Screening crystals with the zinc-blende structure for a desired band gap

Calculations with PBE in FLEUR are used to find, among 13 crystals with the zinc-blende structure, a crystal with a band gap of 1.36 eV, within 0.10 eV. The candidates are treated one at a time. The calculations were performed on crystal structures that had first been relaxed with r2SCAN. The mean atomic mass of each candidate is already known and is listed in the following table.

| candidate | mean atomic mass (u) |
|---|---|
| AlSb | 74.4 |
| ScN | 29.5 |
| AlAs | 51.0 |
| CuI | 95.2 |
| InP | 72.9 |
| InSb | 118.3 |
| BeTe | 68.3 |
| PdO | 61.2 |
| AlN | 20.5 |
| AgI | 117.4 |
| GaN | 41.9 |
| AlP | 29.0 |
| GaP | 50.3 |

For crystals with the zinc-blende structure, previous results suggest that the mean atomic mass and the band gap tend to move in opposite directions: those with a higher mean atomic mass mostly have a smaller band gap. This serves as a guide in the present search.

The first candidate is PdO, with a band gap of 0.00 eV.

This value is too low, so a crystal with a lower mean atomic mass is considered next: AlN, whose mean atomic mass is 20.5 u. It gives 3.32 eV.

A linear estimate from the last two results puts the target near a mean atomic mass of 44.5 u. The closest remaining candidate is GaN (41.9 u), which yields 1.77 eV.

Drawing a straight line through the two most recent results, the target corresponds to a mean atomic mass of roughly 47.6 u. Among the candidates left, GaP, with 50.3 u, lies closest, and its calculation gives 1.60 eV.

To lower the result, a candidate with a higher mean atomic mass is selected, namely AlAs (51.0 u). It yields 1.46 eV.

With this result, the crystal sought has been found, the target of 1.36 eV having been met after five runs.